# Selection among crystals that contain indium by formation energy

Among 9 crystals that contain indium, one with a formation energy of −1.1333 eV/atom is sought. The tolerance is 0.0200 eV/atom. Calculations run one by one with SevenNet 0.13.0 and SevenNet-l3i5.

For each candidate, the mean atomic mass is known in advance:

```
candidate,structure,mean atomic mass (u)
AlIn5N6,Cm,57.1
In4SbAs3,Cmmm,100.7
InBSb2,R3m,92.3
Ga3In2As5,R3m,81.3
Sc2AlInN4,Cm,36.0
InFe3Co3Ir,Pmmm,81.4
Ga6InSb5As2,R3m,92.3
AlGaIn4As6,Cm,83.8
Al2In2As3P,Pmm2,67.4
```

Earlier results for crystals that contain indium show a trend. Those with a higher mean atomic mass mostly have a higher formation energy. This guides the choice of candidate. The first candidate is Ga6InSb5As2. Its formation energy comes out as −0.1584 eV/atom. The value is too high. The search moves to a lower mean atomic mass. For Sc2AlInN4, with 36.0 u, the result is −1.1252 eV/atom. The candidate Sc2AlInN4 meets the target with −1.1252 eV/atom. The search took two runs.